Searching over pressure for a target mean nearest-neighbour distance in MgZn2O3 (P-3m1)

The task is to find the pressure at which MgZn2O3 (P-3m1) has a mean nearest-neighbour distance of 2.0996 Å. A result within 0.0020 Å counts. We use PBE in VASP 6.6.1. Our choice is limited to 0, 3, 6, 9 and 12 GPa. Any other setting is outside what we can compute.

Run one, at 0 GPa, gives 2.1446 Å. Physics tells us that pressure usually brings the atoms closer together. The value is too high, so we step to 6 GPa. The result is 2.1198 Å. From a straight line through the last two results, we expect the target near 10.9 GPa. The nearest setting on offer is 12 GPa. There we get 2.0984 Å. That is within the tolerance, so the search ends.

All runs are collected in the following table. They appear in the order in which they were done.

```
pressure (GPa)  mean nearest-neighbour distance (Å)
0                                            2.1446
6                                            2.1198
12                                           2.0984
```